The maximum gap near the Fermi level is calculated with PBEsol in Quantum ESPRESSO 7.5 for one candidate at a time, until one of 15 tellurium-doped crystals gives 0.64 eV within 0.10 eV. The distance to the site's neighbours of each candidate is known from earlier calculations and is listed below.

```
candidate,crystal structure,defect,mean distance to neighbours (Å)
Al5In3Sb8,Pm,"Te-doped, cell of 32 atoms",2.804
Cd3SeS2,P3m1,"Te-doped, cell of 36 atoms",2.762
SrBrF,P4/nmm,"Te-doped, cell of 24 atoms",3.458
KI,CsCl type,"Te-doped, cell of 32 atoms",3.647
RbKSe3,P1,"Te-doped, cell of 30 atoms",2.633
Mg2AsCl,P3m1,"Te-doped, −1.2% biaxial strain in the (0001) plane, cell of 36 atoms",2.673
KBr,CsCl type,"Te-doped, cell of 32 atoms",3.493
PbBrF,P4/nmm,"Te-doped, cell of 24 atoms",3.435
Cs4IClF2,P4/m,"Te-doped, cell of 32 atoms",3.773
KCl,rock salt,"Te-doped, cell of 32 atoms",3.313
WO3,P4/ncc,"Te-doped, cell of 32 atoms",1.914
Al4Sb3As,P-43m,"Te-doped, cell of 32 atoms",2.732
Tl3AsS3,R3m,"Te-doped, cell of 28 atoms",2.420
Al3SbAs2,P3m1,"Te-doped, cell of 24 atoms",2.704
Cs2IF,P4/mbm,"Te-doped, cell of 32 atoms",4.092
```

For tellurium-doped crystals, earlier calculations indicate that the maximum gap near the Fermi level is mostly larger where the distance to the site's neighbours is larger. Candidates are selected with this in mind. The first candidate is Te-doped KCl, with a maximum gap near the Fermi level of 3.46 eV. Too high. A smaller distance to the site's neighbours is chosen next, that of Te-doped Tl3AsS3 (2.420 Å), which yields 0.55 eV. This matches 0.64 eV within the tolerance, so the search is concluded with this crystal.